**Crystals of space group F-43m that contain tin with a prescribed formation energy**

Problem: which of 9 crystals of space group F-43m that contain tin has a formation energy of −0.4040 eV/atom, within 0.0600 eV/atom? The formation energy is calculated with PBEsol in VASP, one candidate at a time.

For each candidate, the mean nearest-neighbour distance is already available from previous calculations:

| candidate | mean nearest-neighbour distance (Å) |
|---|---|
| Mg4TiSnO8 | 1.947 |
| GeSnO4 | 1.755 |
| CoCuAgSn | 2.672 |
| LiCdAuSn | 2.899 |
| LiMgPtSn | 2.778 |
| InCu4Sn | 2.648 |
| HfNi4Sn | 2.541 |
| Zn2AgSn | 2.878 |
| LiAgPtSn | 2.768 |

Within crystals of space group F-43m that contain tin, earlier results show that candidates with a larger mean nearest-neighbour distance mostly have a higher formation energy. The next candidate is chosen accordingly.

First candidate: InCu4Sn, with −0.0077 eV/atom. Too high, so a smaller mean nearest-neighbour distance is chosen: HfNi4Sn, at 2.541 Å. Result: −0.4297 eV/atom. This is the crystal that was looked for. The search took two runs.